We have been determining, by calculation with PBE in the unnamed plane-wave code, which biaxial strain in the plane normal to [111] gives Cu (fcc) a pressure of -3.1 GPa to within 0.2 GPa. Only the settings -2.5, -2.08, -1.67, -1.25, -0.42, +0.83, +1.25, +1.67, +2.08 and +2.5 % were available for runs, and no values between them have been computed.

Our starting point was -2.5 %, where the calculation gave 5.4 GPa. The value obtained so far was too high, and since stretching a crystal lowers the pressure in it, the search moved to -0.42 %, which gave 0.8 GPa. Drawing a straight line through the two most recent results puts the target near +1.34 %. We therefore chose +1.25 %, which is as close as the settings allow, and found -2.1 GPa. The last two runs, joined by a straight line, point to about +1.83 %. At +1.67 %, the nearest setting we could use, the calculation gave -2.7 GPa. A linear estimate from the latest two points places the target at roughly +1.95 %, and the run at the nearest setting, +2.08 %, returned -3.2 GPa. The result matches the target of -3.1 GPa within the tolerance, and with five runs made the search was finished.